Among 11 chlorine-doped crystals, which one has a substitution energy of 2.329 eV, within 0.200 eV? To answer this, we calculate the substitution energy with PBE in the unnamed code, one candidate after another.

For each candidate, the distance to the site's neighbours has already been calculated. We collect these values here.

```
candidate    crystal structure                      defect  mean distance to neighbours (Å)
MgZnCd2S2O2               Amm2  Cl-doped, cell of 32 atoms                           2.4492
HfTaC2                    R-3m  Cl-doped, cell of 28 atoms                           2.5353
Pb3TeS2                  P-3m1  Cl-doped, cell of 24 atoms                           3.2473
MgZnSeS                   P3m1  Cl-doped, cell of 48 atoms                           2.6576
Cu3Se2S                   Cmcm  Cl-doped, cell of 36 atoms                           2.5479
LuScAl2O6                P-3m1  Cl-doped, cell of 30 atoms                           2.2100
NaLaSeO                    R3m  Cl-doped, cell of 52 atoms                           2.9509
Ga13Ge2                   R-3m  Cl-doped, cell of 30 atoms                           2.4278
TaWO4                  P-42_1m  Cl-doped, cell of 24 atoms                           2.4224
Zr6CN3                      R3  Cl-doped, cell of 40 atoms                           2.4900
Zn3SeS2                   P3m1  Cl-doped, cell of 48 atoms                           2.5824
```

The choice is guided by a trend. For chlorine-doped crystals, those with a larger distance to the site's neighbours mostly show a lower substitution energy.

The search starts with Cl-doped Pb3TeS2, which gives −0.615 eV. This is too low. The next candidate should have a smaller distance to the site's neighbours. We take Cl-doped NaLaSeO, with a distance to the site's neighbours of 2.9509 Å. It gives 0.172 eV. Too low. We move to a smaller distance to the site's neighbours and select Cl-doped MgZnSeS, with 2.6576 Å. There the value is 1.119 eV. A linear estimate from the last two results points to a distance to the site's neighbours near 2.2828 Å. The closest candidate left is Cl-doped LuScAl2O6, with 2.2100 Å. Its value is 5.604 eV. On a linear estimate, the target corresponds to a distance to the site's neighbours of about 2.5368 Å. The nearest remaining candidate is Cl-doped HfTaC2, with a distance to the site's neighbours of 2.5353 Å. It yields 2.259 eV. This is the crystal we were looking for.